Which of 10 crystals of space group Cm has a formation energy of -0.7220 eV/atom, within 0.1000 eV/atom? Candidates were calculated one at a time with PBEsol in the unnamed code.

The mean atomic mass of each candidate was already known and is listed below.

| candidate | mean atomic mass (u) |
|---|---|
| GaIn2AsP2 | 72.7 |
| AlSb | 74.4 |
| Sr2Mg3CdBi2Sb2 | 102.2 |
| In6Sb3As2P | 102.9 |
| K2TaNbO6 | 44.8 |
| In6Sb3PN2 | 92.8 |
| Li3Al2GaO6 | 20.0 |
| Pb4TeSO10 | 71.8 |
| Zn2SeS | 60.4 |
| ZrTiN2 | 41.8 |

Earlier results for crystals of space group Cm showed that those with a higher mean atomic mass mostly had a higher formation energy. This guided the choice of candidates.

The search began with K2TaNbO6, which gave -2.6682 eV/atom.

Being too low, the result pointed to a higher mean atomic mass. In6Sb3PN2 (92.8 u) was calculated next and gave 0.2194 eV/atom.

A linear estimate from the last two results pointed to a mean atomic mass of about 77.2 u. The nearest remaining candidate was AlSb (74.4 u), which gave 0.1359 eV/atom.

The result was too high. Next came Zn2SeS, with a lower mean atomic mass of 60.4 u, which gave -0.7415 eV/atom.

The crystal sought had been found, after four runs.